The strain along [1-100] under uniaxial stress is varied until the uniaxial stress of HfWC2 (R-3m) comes to 8.1 GPa, within 0.8 GPa. The runs use MACE-MPA-0 in MACE. Runs can only be done at -2, -1, +1 and +2 %.

A first run at +1 % gives 4.1 GPa. So far the result is too low. It is known that more stretching needs more tensile stress. This points to +2 % as the next setting, which gives 8.2 GPa. This is within the tolerance, and the search ends after two runs. By interpolation, the setting for exactly 8.1 GPa is about +1.98 %.